## Finding the number of layers that gives GeS (Pnma) the wanted electron affinity

At which number of layers does the electron affinity of GeS (Pnma) reach 3.159 eV, within 0.010 eV? I ran HSE06 calculations in VASP 6.6.1 to find out. The geometries used here were relaxed with rVV10 first. For this check, the available settings are 1, 2, 3 and 4 layers, so the answer has to come from one of those.

Starting point 1 layer, result 3.008 eV.

The value from the first run is too low, and that run used the end setting of the range. So the only settings worth trying are on the opposite side. With 3 layers the result is 3.241 eV.

Target is somewhere between 1 layer and 3 layers. Next run at 2 layers: 3.162 eV.

That meets the target of 3.159 eV within the tolerance. The search is finished.